### Search over biaxial strain in the (0001) plane for a target lattice thermal conductivity at 300 K in B (R-3m)

Objective: a lattice thermal conductivity at 300 K of 128.6 W/(m K) ± 1.0 W/(m K) for B (R-3m), reached by adjusting the biaxial strain in the (0001) plane. Method: PBEsol, run in GPAW. Calculations are restricted to the settings -3, -2, -1 and 0 %.

The initial calculation is made at -1 % and returns 122.1 W/(m K). The value falls short of the target. To establish which way to go, a run at -2 % follows. It gives 129.1 W/(m K). That meets the target of 128.6 W/(m K) within the set tolerance, so no further runs are needed. Interpolation gives approximately -1.93 % for an exact value of 128.6 W/(m K).